Among 11 crystals that contain lead, I looked for one with a formation energy of -1.7646 eV/atom, give or take 0.0900 eV/atom. Each candidate was calculated separately with PBEsol in VASP 6.6.1. These are the volume per atom values from earlier calculations, one per candidate:

```json
[
  {"candidate": "ZnPb2Se3", "structure": "P3m1", "volume per atom (Å³)": 31.34},
  {"candidate": "Ba2WPbO6", "structure": "I4/m", "volume per atom (Å³)": 15.82},
  {"candidate": "LaTaPb2O6", "structure": "Fm-3m", "volume per atom (Å³)": 15.79},
  {"candidate": "CaSnPb2", "structure": "P4/mmm", "volume per atom (Å³)": 27.85},
  {"candidate": "HfTiPb2O6", "structure": "Amm2", "volume per atom (Å³)": 13.23},
  {"candidate": "TaFeSnPbO6", "structure": "F-43m", "volume per atom (Å³)": 12.59},
  {"candidate": "Ba2HfPbO6", "structure": "I4/m", "volume per atom (Å³)": 14.84},
  {"candidate": "Y2ZrPbO6", "structure": "I-42m", "volume per atom (Å³)": 14.24},
  {"candidate": "KPbCl3", "structure": "cubic perovskite", "volume per atom (Å³)": 35.00},
  {"candidate": "BaSr2Pb3O9", "structure": "P4/mmm", "volume per atom (Å³)": 15.34},
  {"candidate": "Si2Ge3SnPbC", "structure": "Pm", "volume per atom (Å³)": 22.46}
]
```

Looking at earlier results for crystals that contain lead, those with a larger volume per atom tend to have a higher formation energy. I used that to pick candidates. The first candidate is Si2Ge3SnPbC, and its formation energy comes out at 0.3059 eV/atom. Too high. Moving to a smaller volume per atom, the next candidate is TaFeSnPbO6 (12.59 Å³), which gives -1.7615 eV/atom. This crystal fits -1.7646 eV/atom, which means the search is over after two runs.